Among 10 crystals of three elements, a crystal with a refractive index of 2.121, within 0.030, is sought. Candidates are calculated one after the other with LDA in VASP 6.6.1.

Earlier calculations provide the band gap of every candidate, as shown below.

```
candidate,structure,band gap (eV)
Cs2ICl,R-3m,3.842
CsICl2,R-3m,2.009
CsK2Cl3,C2/m,4.836
Cs3KCl4,Im-3m,4.642
BaZrO3,cubic perovskite,3.116
VGaO4,Cmcm,3.149
YAlO3,R-3,4.708
MgTiO3,I4/mcm,2.097
BaTiO3,Amm2,1.936
HfPtSi,half-Heusler,1.377
```

The selection is guided by a trend seen in earlier results for crystals of three elements: where the band gap is larger, the refractive index is mostly lower.

A first calculation was made for CsK2Cl3, giving 1.714. To bring the result up, a candidate with a smaller band gap is needed. The next calculation is for Cs2ICl, with a band gap of 3.842 eV, and gives 1.703. The result for Cs2ICl moved away from the target, against the rule of thumb, so the band gap is evidently not all that counts. The search was continued. Since the result was too low, BaZrO3 was chosen next for its smaller band gap of 3.116 eV. A value of 2.220 was obtained. A linear estimate from the last two results places the target near a band gap of 3.255 eV. The closest remaining candidate is VGaO4, at 3.149 eV, for which 2.116 was obtained. Since this crystal meets the target, it is taken as the result of the search, which required four runs.